The aim is to find the share of In replaced by Ga that brings the mean nearest-neighbour distance of In2S3 (R-3c) to 2.419 Å, within 0.005 Å. We answer this with PET-OMat-S in UPET. The available settings are limited to 0, 25, 50, 75 and 100 %.

The first run, at 0 %, gives 2.594 Å. Since the first run starts from the edge of the range and gives too high a value, the search can only move one way. The run with 25 % follows and gives 2.529 Å. The last two runs define a straight line that meets the target at about 67 %. We therefore calculate at 75 %, the nearest option, which gives 2.431 Å. We extend the step to 100 %, since the last change is in the right direction but insufficient. The result is 2.418 Å. The search therefore ends after four runs, since the result falls within the tolerance.

All runs from the procedure above appear in the following table in the order we carried them out.

| share replaced (%) | mean nearest-neighbour distance (Å) |
|---|---|
| 0 | 2.594 |
| 25 | 2.529 |
| 75 | 2.431 |
| 100 | 2.418 |